I looked for the biaxial strain in the (10-10) plane that brings the volume per atom of SnS2 (CdI2 type) to 22.93 Å³, within 0.06 Å³, using rVV10 in VASP 6.6.1. The calculations can only be done at -1.6, -0.8, 0, +0.8 and +1.6 %. Any answer has to come from that set.

Starting at 0 %, the result is 23.56 Å³. The current value is too high, and stretching a crystal usually gives it more volume. That makes -1.6 % the sensible next step. It gave 22.97 Å³. Good enough, as it's inside the tolerance, and the search ends there.